Question: which of 11 films with (001) faces that contain molybdenum reaches a surface energy of 3.175 J/m², to within 0.060 J/m²? Candidates are run one after another with PET-MAD-S 1.6 in UPET.

The mean nearest-neighbour distance of every candidate is already known from earlier calculations:

| candidate | crystal structure | film | mean nearest-neighbour distance (Å) |
|---|---|---|---|
| Nb2WMo2(001) | C2/m | 8.2 Å | 2.623 |
| MoGe2(001) | Pnma | 12.8 Å | 2.581 |
| TiMo2Si6(001) | C222 | 6.5 Å | 2.505 |
| W3Mo4(001) | C2/m | 15.7 Å | 2.653 |
| Mo(001) | bcc | 9.5 Å | 2.632 |
| Co2MoB4(001) | Immm | 6.2 Å | 1.920 |
| TiMo(001) | P2_1/m | 10.1 Å | 2.565 |
| WMo(001) | Pmmm | 4.4 Å | 2.586 |
| TaMoO4(001) | P2_1/c | 7.4 Å | 1.937 |
| Ta2Mo5(001) | I4/mmm | 11.1 Å | 2.700 |
| WMo2Si6(001) | C222 | 13.2 Å | 2.518 |

Earlier results for films with (001) faces that contain molybdenum show that those with a larger mean nearest-neighbour distance mostly have a higher surface energy. This helps decide which candidate to try next.

The search begins with Co2MoB4(001), at 2.461 J/m². Too low. We move to a larger mean nearest-neighbour distance and try TaMoO4(001) (1.937 Å), which gives 1.349 J/m². With TaMoO4(001), the result moved away from the target instead of toward it. The mean nearest-neighbour distance isn't all that counts, so we go on with the search. Since that is too low, we pick Nb2WMo2(001), whose mean nearest-neighbour distance is larger at 2.623 Å. Its result is 3.184 J/m². This is the crystal the search was after, found after three runs.